A search over the biaxial strain in the (0001) plane for a target band gap of GeC (wurtzite)

Calculations with B3LYP in PySCF are used to find a biaxial strain in the (0001) plane for GeC (wurtzite). At that setting, the band gap should equal 3.982 eV within 0.030 eV. Before these calculations, all structures were relaxed with PBEsol. The choice of setting is limited. A run can be made at -1, 0, +1 and +2 % only.

A first calculation at 0 % yields 4.053 eV. So far the value is too high. To learn which way to go, we calculate at −1 % as well. This gives 4.113 eV. A straight line through the two latest results suggests about +1.2 %. Since +1 % is the nearest setting, we run there. It gives 3.928 eV. Neither 0 % nor +1 % gives a result within the tolerance, although the target of 3.982 eV lies between them. No other setting lies in between. The closest result is 3.928 eV, from +1 %. A straight line between the two points meets the target near +0.6 %.

The runs described so far are gathered in the table below, in their original order.

```
strain (%),band gap (eV)
0,4.053
-1,4.113
1,3.928
```